Among 12 crystals of space group P6_3/mmc, which one has a c-axis Drude plasma energy of 2.79 eV, within 0.20 eV? To answer this, we calculate the c-axis Drude plasma energy with PBEsol in VASP, one candidate after another.

The table below gives the volume per atom of each candidate, taken from earlier calculations.

\begin{tabular}{lr}
\hline
candidate & volume per atom (Å³) \\
\hline
Ga2Sn & 21.0 \\
Zr2S & 19.8 \\
CdCuP & 16.6 \\
Ti2Ga & 15.5 \\
CoRu2 & 12.4 \\
BaZnSi & 25.9 \\
Ca & 40.7 \\
PtRu2 & 13.9 \\
NiRu2 & 12.5 \\
LaZnSi & 21.7 \\
SrPdAs & 23.2 \\
Ti2In & 17.9 \\
\hline
\end{tabular}

For crystals of space group P6_3/mmc, earlier results indicate that the volume per atom and the c-axis Drude plasma energy tend to move in opposite directions. This informs which candidate to try. First, CdCuP is calculated. Its c-axis Drude plasma energy is 4.71 eV. The result lies above the target. We therefore turn to a crystal with a larger volume per atom: SrPdAs, at 23.2 Å³. Its value is 1.40 eV. Drawing a straight line through the last two points, we expect the target at a volume per atom of roughly 20.4 Å³. We take Zr2S (19.8 Å³), the nearest remaining. The result is 3.08 eV. A straight line through the two latest results suggests a volume per atom of about 20.4 Å³. Since Ga2Sn lies nearest, at 21.0 Å³, it is calculated next. The value is 9.65 eV. Against expectation, Ga2Sn moved away from the target. The volume per atom is a useful guide, but not a complete one. We proceed. A larger volume per atom should bring the value down. So we try LaZnSi, at 21.7 Å³. The result is 2.86 eV. With this result the target is met. The search ends here.